## Finding a crystal with a set effective electron mass among crystals that contain germanium

The question was which of 10 crystals that contain germanium has an effective electron mass of 0.36 mₑ, within 0.04 mₑ. We calculated the effective electron mass for one candidate at a time with mBJ in VASP. We did not relax the structures again. They had been relaxed earlier with r2SCAN.

The minimum direct gap of each candidate was already known from earlier calculations and is listed below.

| candidate | structure | minimum direct gap (eV) |
|---|---|---|
| ZrHfGe2O6 | Pmm2 | 2.7 |
| ZnGeN2 | Pna2_1 | 3.0 |
| Zn4SiGeO8 | P3m1 | 4.2 |
| GeSnO4 | Cmmm | 3.0 |
| InGe3H3O6 | R3m | 3.2 |
| Ge3Sn3N8 | Pm | 1.9 |
| Mg3CdSi2Ge2N8 | P1 | 3.9 |
| ZrSi2GeO8 | P-1 | 4.2 |
| Mg2SiGeO6 | Cm | 5.8 |
| Sc2HfGeO7 | Cm | 5.9 |

The choice followed earlier results for crystals that contain germanium, in which a larger minimum direct gap was mostly accompanied by a larger effective electron mass. The first candidate was ZnGeN2, and its effective electron mass came out as 0.25 mₑ. Too low. The next candidate, Mg3CdSi2Ge2N8, had a larger minimum direct gap of 3.9 eV and came out at 0.34 mₑ. This was the crystal we were looking for, so the search ended after two runs.